The aim is to locate the biaxial strain in the (100) plane for which Ba2TiSnO6 (Pmm2) has a mean nearest-neighbour distance of 2.1405 Å, accurate to 0.0010 Å, and VASP calculations at the PBE level serve this purpose. It should be kept in mind that the available settings are limited to -2.4, -1.2, 0, +1.2 and +2.4 %.

At +1.2 %, the initial calculation yields 2.1596 Å. The result so far was too high, and since stretching a crystal usually moves its atoms apart, the next run used -1.2 %, which gave 2.1491 Å. A straight line through the last two runs reaches the target at about -3.2 %, and the nearest available setting, -2.4 %, gives 2.1399 Å. As this result falls within the tolerance around the target of 2.1405 Å, the search stopped at this point.